The question considered here is the pressure at which CdSnO2 (P4mm) attains a band gap of 0.42 eV, with a tolerance of 0.02 eV. Calculations with rev-vdW-DF2, carried out in VASP, are used to answer it. Calculations are available only at 0, 1.5, 3 and 4.5 GPa.

At 0 GPa, the starting point, the calculation gives 0.60 eV.

A value that is too high at the very edge of the range leaves only one direction open. Accordingly, 3 GPa is tried next, with a result of 0.33 eV.

The last two results, joined by a straight line, point to about 2.0 GPa. The nearest available setting is used, at 1.5 GPa, and gives 0.43 eV.

The value is thus close enough to the target of 0.42 eV, and the search concludes.